The question here is at which strain along [001] under uniaxial stress the volume per atom of Ge9Sn (Imm2) reaches 24.27 Å³, within 0.01 Å³. We answer it with PET-MAD-S 1.6 calculations in UPET. Runs can be done at -0.8, 0, +0.8 and +1.6 %, but not at any setting in between or beyond.

A first calculation at 0 % yields 24.16 Å³. The value we have is too low, and we know that stretching a crystal usually gives it more volume. That points us to +0.8 %. This run gives 24.25 Å³. The direction was right, but the step fell short. Continuing to +1.6 % gives 24.32 Å³. We stop here without a hit. The results for +0.8 % and +1.6 % bracket 24.27 Å³, and no setting lies between these two. Neither is within the tolerance. The closer one is +0.8 %, giving 24.25 Å³, and a straight-line estimate puts the target at about +1.03 %.

The table below lists every run described above, in the order in which they were made.

| strain (%) | volume per atom (Å³) |
|---|---|
| 0 | 24.16 |
| 0.8 | 24.25 |
| 1.6 | 24.32 |